We search 10 crystals of space group P1 that contain oxygen for one with a transverse speed of sound of 3.340 km/s, within 0.060 km/s. Each candidate is calculated separately with MACE-MPA-0 in MACE 0.3.16.

We already have the volume per atom of every candidate from earlier calculations. The table shows them.

| candidate | volume per atom (Å³) |
|---|---|
| Na7AgB4O10 | 12.142 |
| TiSiSnO6 | 16.819 |
| Sc2TeSeO | 20.147 |
| Na2Ga2SiGe3O12 | 11.729 |
| TaSbO5 | 14.228 |
| SiGeSnO6 | 15.264 |
| Rb8SiGeO8 | 21.535 |
| Na2Li2B2O5 | 10.688 |
| Y5In3O12 | 13.777 |
| Si3GeN4O2 | 12.674 |

Among crystals of space group P1 that contain oxygen, volume per atom and transverse speed of sound mostly move in opposite directions: a larger volume per atom tends to mean a lower transverse speed of sound. This guides our choice.

For SiGeSnO6, the first candidate, the transverse speed of sound is 2.375 km/s.

The value is below the target. We move to a smaller volume per atom and try Na2Ga2SiGe3O12 (11.729 Å³), which gives 3.363 km/s.

That is the crystal we were after. The search ends.